The task was to find a crystal with a volume per atom of 14.84 Å³, within 0.08 Å³, among 10 crystals that contain silver. Calculations used PBE+U in VASP 6.6.1, one crystal after another. The table below lists the known mean atomic mass of each candidate.

```
candidate          mean atomic mass (u)
EuCu5Ag (Pnma)                    82.51
NbMn3AgO6 (R-3c)                  41.96
EuAg2Sn3Sb (Pnma)                120.80
Fe2AgF7 (C2/c)                    35.25
NaVAg2F6 (P2_1/c)                 40.37
KV2AgO6 (C2/c)                    34.48
VCdAg2F7 (Imma)                   46.55
NiAg6O4 (P6_3mc)                  69.99
LiFeAgO2 (C2/c)                   40.53
MnCdAgF6 (C2/c)                   43.25
```

Earlier results for crystals that contain silver showed a pattern. Those with a higher mean atomic mass mostly had a larger volume per atom. This guided the choice.

1. EuCu5Ag was calculated first. The volume per atom was 16.20 Å³.
2. That was too high. So a crystal with a lower mean atomic mass came next: NiAg6O4, with 69.99 u. It gave 14.86 Å³.

That result lay within the tolerance. This was the crystal looked for, found after two runs.